At which share of Ge replaced by Sn does the density of SiGe (Cm) come to 4.26 g/cm³, within 0.03 g/cm³? This is determined here by calculations with PBE, carried out in SIESTA. Runs can be performed at 0, 33.3, 66.7, 83.3 and 100 %, and at no settings in between.

We start at 66.7 %, where the calculation yields 4.17 g/cm³. As the result is too low and the direction of change is not yet known, we try 100 % next and obtain 4.33 g/cm³. According to a straight line through the previous two runs, the target lies at about 85 %. At 83.3 %, the setting closest to this, the calculation gives 4.25 g/cm³. This is within the tolerance of the target, so the search ends here.

The runs discussed above are summarized below, listed in the sequence in which they were made.

```
share replaced (%)	density (g/cm³)
66.7	4.17
100	4.33
83.3	4.25
```